Finding the biaxial strain in the (11-20) plane at which Mg2ZnCdO4 (P3m1) has a desired in-plane stress

Using SIESTA with WC, we searched for the biaxial strain in the (11-20) plane that brought the in-plane stress of Mg2ZnCdO4 (P3m1) to −1.197 GPa, within a tolerance of 0.300 GPa. Only the settings -2, -1, +1 and +2 % were available for the calculations.

A first calculation was performed at −2 % and yielded −2.285 GPa. The result was too low, so the next setting was taken on the side indicated by the relation that more stretching needs more tensile stress. +1 % was then calculated, giving 1.487 GPa. Drawing a straight line through the last two points gave an estimate of about −1.1 %. The nearest available setting was −1 %, which gave −1.279 GPa. With this value within the tolerance, the search ended.